Which of 9 crystals that contain indium has a bulk modulus of 42.5 GPa, within 6.0 GPa? We calculate the bulk modulus for one candidate at a time, with MACE-MPA-0 in MACE 0.3.16. The table below shows the formation energy for each candidate, taken from earlier calculations.

```
candidate             formation energy (eV/atom)
Ga3In2N5 (R3m)                             −0.22
Sc8AlInN10 (P-1)                           −1.63
AlIn4As3P2 (R3m)                           −0.28
Mg2AlInO5 (P6_3/mmc)                       −2.61
GaIn2Sb3 (C222_1)                          −0.13
In2CdGeAs4 (I-42m)                         −0.17
InPt2Ir (P4/mmm)                           −0.18
Ga3InSbAs2P (Pm)                           −0.22
Al3In2As3P2 (Cm)                           −0.41
```

We draw on earlier results for crystals that contain indium. In these, a higher formation energy mostly means a lower bulk modulus. That steers the choice. We start with Al3In2As3P2. The result is 75.0 GPa. This is too high. So we pick a crystal with a higher formation energy: GaIn2Sb3, with −0.13 eV/atom. It gives 43.5 GPa. This crystal fits the target of 42.5 GPa. We end the search here.